The question is at which share of S replaced by Te the band gap of GeSnS3 (P2_1/c) reaches 0.17 eV, within 0.04 eV. We answer it with rVV10 calculations in Quantum ESPRESSO. Each run must use one of the settings 0, 16.7, 50, 75 and 100 %. Other settings are not available.

The starting point is 16.7 %, with a result of 1.14 eV. The value is above the target. A single run does not show the direction, so we try 75 % next and obtain 0.28 eV. Since the last step moved toward the target but fell short, we continue in the same direction to 100 %, which yields 0.18 eV. The result is within the tolerance, which completes the search. In total we made three runs.

The following table summarises the runs in the sequence in which they were performed.

```
share replaced (%)  band gap (eV)
16.7                         1.14
75                           0.28
100                          0.18
```